## Using the pressure to bring the mean nearest-neighbour distance of Al2Au (antifluorite) to a chosen value

What we set out to find was the pressure that brought the mean nearest-neighbour distance of Al2Au (antifluorite) to 2.584 Å within 0.006 Å, using PBE calculations in SIESTA 5.4.2. Only the settings 0, 5, 10 and 20 GPa are admissible for the calculations.

The first run, at 0 GPa, gave 2.638 Å.
At this point the value was too high. We knew that pressure usually brings the atoms closer together, so we moved to 10 GPa, which gave 2.569 Å.
We had the target bracketed by 0 GPa and 10 GPa, so we picked 5 GPa from the range between them and got 2.601 Å.
We ran out of settings without a match. The neighbouring settings 5 GPa and 10 GPa bracketed 2.584 Å, yet both results missed the tolerance. Of the two, 10 GPa came closest, at 2.569 Å. Drawing a straight line between them put the target at roughly 7.7 GPa.